Calculations in VASP with PBEsol are used here. They should find the pressure at which NaZnHBr2 (Pmmm) reaches an effective hole mass of 0.69 mₑ, within 0.01 mₑ. Each run must use one of the listed settings. These are 0, 5, 10 and 15 GPa.

The first run, at 0 GPa, gives 0.79 mₑ. At the end of the range, the first run gave a value that is too high. That leaves settings on one side only. Next is 5 GPa, which gives 0.76 mₑ. By a straight line through the last two points, the target lies at about 16.7 GPa. The run at 15 GPa, the nearest setting, gives 0.66 mₑ. A straight line through the last two runs reaches the target near 12.0 GPa. The closest available setting is 10 GPa. It gives 0.69 mₑ. The result matches 0.69 mₑ within the tolerance. We stop here.